The estimated Vickers hardness of In2AsP (Pmn2_1) is to reach 6.16 GPa, within 0.10 GPa, by a suitable choice of share of In replaced by Ga. Calculations with PBEsol in the unnamed code find it. We may compute the crystal at 0, 25, 50, 75 and 100 % and at no other setting.

The first run, at 25 %, gives 4.69 GPa. Too low. A single run does not tell the direction, so we try 0 % as well and get 4.25 GPa. That went the wrong way, so the next setting is 50 %, across from the earlier runs. It yields 5.46 GPa. A linear estimate gives about 79 %. The nearest setting that can be run is 75 %. It gives 6.20 GPa. This matches 6.16 GPa within the tolerance, which ends the search.